One candidate at a time, PBE calculations in the unnamed plane-wave code give the minimum direct gap of 15 crystals of three elements, until one reaches 2.9 eV within 0.1 eV.

For each candidate, the formation energy is already known from earlier calculations:

\begin{tabular}{lr}
\hline
candidate & formation energy (eV/atom) \\
\hline
Cd2P2O7 (C2/m) & -1.8860 \\
MgZn2O3 (Cmc2\_1) & -1.8256 \\
ScGa2N3 (P3m1) & -0.7692 \\
Sc2InN3 (P-3m1) & -1.1221 \\
MgZnO2 (C2/m) & -1.9821 \\
CsAgO (I4/mmm) & -0.7826 \\
Hf3Sn3N8 (P-6) & -0.5397 \\
Zn6TeSe5 (P3m1) & -0.6482 \\
ScIn5N6 (Pmm2) & -0.1542 \\
Zr3TiO8 (C222) & -3.3039 \\
SiGe5N8 (Pm) & -0.1664 \\
Mg6TeSe5 (P3m1) & -1.1846 \\
Li2SnO3 (C2/c) & -1.8569 \\
AlInAs2 (P-4m2) & -0.3508 \\
GaIn3O6 (R3) & -1.5732 \\
\hline
\end{tabular}

Among crystals of three elements, a higher formation energy mostly goes with a smaller minimum direct gap, according to earlier results. This guides the choice of candidates.

The first candidate is Zn6TeSe5, with a minimum direct gap of 0.4 eV. The result lies below the target. Next is Zr3TiO8, whose formation energy of -3.3039 eV/atom is lower, and the calculation gives 2.9 eV. This crystal is the one that was looked for, and the search ends after two runs.